The task is to find which of 13 crystals of space group Pm comes to a maximum zone-centre phonon frequency without LO shift of 377.72 cm⁻¹, allowing 80.00 cm⁻¹. The candidates are calculated with rVV10 in the unnamed code, one at a time. The volume per atom of each candidate is already known from earlier calculations and is listed in the table below.

| candidate | volume per atom (Å³) |
|---|---|
| Na2C2SN2O | 16.811 |
| HfTiTe6 | 29.382 |
| HgSnS2 | 23.618 |
| HfTiO6 | 11.104 |
| Ge4Se3S | 24.401 |
| As3PS6 | 22.076 |
| Ge3SnTe2Se2 | 28.460 |
| BiSbAs2O8 | 15.080 |
| As3PSe6 | 24.488 |
| Pb4Te2SeS | 33.272 |
| Ag2C2SN2O | 17.402 |
| CdHg3O4 | 16.200 |
| WMoO6 | 12.865 |

For crystals of space group Pm, previous calculations suggest that a larger volume per atom usually goes together with a smaller value of the maximum zone-centre phonon frequency without LO shift. The search made use of this trend.

1. Starting with BiSbAs2O8, the maximum zone-centre phonon frequency without LO shift comes out as 835.04 cm⁻¹.
2. Since the result is above the target, a crystal with a larger volume per atom is chosen next. This is Ag2C2SN2O, whose volume per atom is 17.402 Å³, and it gives 2138.53 cm⁻¹.
3. Against the rule of thumb, Ag2C2SN2O gives a value further from the target. So the volume per atom is only a rough guide, and more candidates are tried. Since the result is above the target, a crystal with a larger volume per atom is chosen next. This is HfTiTe6, whose volume per atom is 29.382 Å³, and it gives 236.05 cm⁻¹.
4. A linear estimate points to a volume per atom of about 28.490 Å³. Among the remaining crystals, Ge3SnTe2Se2 is closest (28.460 Å³). For it, 189.12 cm⁻¹ is found.
5. Here the rule of thumb fails, because the result for Ge3SnTe2Se2 moved away from the target. The volume per atom alone does not decide the outcome, so the search continues. Since the result is below the target, a crystal with a smaller volume per atom is chosen next. This is As3PSe6, whose volume per atom is 24.488 Å³, and it gives 309.92 cm⁻¹.

This is within the tolerance of the target, so this crystal is the one that was looked for.